# Which biaxial strain in the (100) plane gives CuBSe2 (I-42d) the density I want

I wanted the biaxial strain in the (100) plane at which CuBSe2 (I-42d) has a density of 5.599 g/cm³, to within 0.010 g/cm³. To find it, I ran PET-OMat-S in UPET 0.3.1. I have -4.5, -3, -1.5 and 0 % to choose from when setting up runs, and nothing in between.

I began with -3 % and got 5.784 g/cm³.

The result so far is too high. Since stretching a crystal usually lowers its density, I moved to 0 %, which gives 5.599 g/cm³.

The target of 5.599 g/cm³ is met within the tolerance, and the search stops.